# Finding the strain along [1-100] under uniaxial stress that sets the volume per atom of Mg2GeSnO6 (R3)

At what strain along [1-100] under uniaxial stress does the volume per atom of Mg2GeSnO6 (R3) reach 10.82 Å³, to within 0.01 Å³? We answer this with calculations using MACE-MPA-0 in MACE 0.3.16. The settings at which a run can be made are -1.6, -0.8, 0, +0.8 and +1.6 %, and none besides.

The opening run is made at 0 %, and it returns 10.90 Å³.

Our value is too high at this stage. Since stretching a crystal usually gives it more volume, the next setting to try is -1.6 %, and it gives 10.83 Å³. This meets the target of 10.82 Å³ within the tolerance, and the search ends after two runs.